Selecting from point defects in crystals that contain arsenic by change in volume per atom

We look for a crystal with a change in volume per atom of 2.94 % within 0.20 % among 12 point defects in crystals that contain arsenic. Each candidate gets its own PBE calculation in CP2K.

Earlier calculations give the distance to the site's neighbours of each candidate, as the following table lists.

```
candidate    crystal structure                      defect  mean distance to neighbours (Å)
In4SbAs3                  Amm2                    16.7% Sn                             2.82
Ga5Sb2As2P                Imm2                      20% Pb                             2.93
Al2SbAs                  P-4m2  Sn-doped, cell of 32 atoms                             2.68
AlGa3In2As6               P3m1                    11.1% Si                             2.46
AlIn3As4                   R3m                    6.25% Si                             2.55
Al3GaSbAs2P                 Pm  Mg-doped, cell of 32 atoms                             2.64
TaNbAsP                     Cm                      25% Si                             2.58
Al4B2Sb3As3               P3m1  Sn-doped, cell of 36 atoms                             2.60
AlGaAsN                   P3m1                      25% Zn                             1.99
ZnSnAs2                    R3m                      25% Se                             2.67
BAs                zinc blende  Sb-doped, cell of 32 atoms                             2.23
AlInBAs3                  P3m1  Hg-doped, cell of 24 atoms                             2.61
```

We let earlier results guide the choice: for point defects in crystals that contain arsenic, the change in volume per atom is mostly larger where the distance to the site's neighbours is larger. We start with Ga5Sb2As2P with 20% Pb, which gives 7.63 %. That is too high, so we take a crystal with a smaller distance to the site's neighbours: AlGa3In2As6 with 11.1% Si, with 2.46 Å. It gives 0.32 %. A straight line through the last two results places the target at a distance to the site's neighbours of about 2.63 Å. Among the remaining candidates, Mg-doped Al3GaSbAs2P comes nearest, with 2.64 Å, and gives 0.54 %. Since the value is too low, we choose Sn-doped Al2SbAs, with a larger distance to the site's neighbours of 2.68 Å, and obtain 1.69 %. That is too low, so we take a crystal with a larger distance to the site's neighbours: In4SbAs3 with 16.7% Sn, with 2.82 Å. It gives 2.85 %. With this the target 2.94 % is reached, and this crystal is our answer. The search uses five runs.